## Screening films with (10-10) faces for a given ionisation energy

The aim is to find, among 12 films with (10-10) faces, one with an ionisation energy of 5.21 eV, within 0.05 eV. Candidates are calculated one after the other with r2SCAN in VASP 6.6.1. All calculations start from structures relaxed earlier with PBE.

Each candidate has a band gap from earlier calculations. These are listed below.

```
candidate          crystal structure                     film  band gap (eV)
Zn4TeS3(10-10)                     –  13 Å, Te at the surface            1.2
AlN(10-10)                  wurtzite                   13.5 Å            3.2
K2Si2Pb2O7(10-10)                P-3                   14.9 Å            3.5
TiTl2As2S6(10-10)                P-3                   17.2 Å            1.3
AlIn2P3(10-10)                 P-3m1                    6.6 Å            0.3
BP(10-10)                   wurtzite                   11.1 Å            0.8
MgS(10-10)                    P6_3mc                    3.5 Å            1.5
SiC(10-10)                    P6_3mc         10.7 Å, H-capped            3.0
HfTiC2(10-10)                   R-3m                    3.7 Å            0.6
CdTe(10-10)                 wurtzite                   16.2 Å            1.5
AlGa2In3N6(10-10)               P31m                   10.1 Å            1.1
Zn4S3O(10-10)                      –   13 Å, O at the surface            2.1
```

The search is guided by earlier results for films with (10-10) faces, in which a larger band gap mostly came with a higher ionisation energy.

First, AlGa2In3N6(10-10) is calculated. Result: 5.56 eV. Too high. A crystal with a smaller band gap is chosen, HfTiC2(10-10) (0.6 eV), and gives 3.96 eV. This is too low, so the next candidate has a larger band gap: BP(10-10), with 0.8 eV. It gives 5.18 eV. This crystal is the one sought, and the search stops after three runs.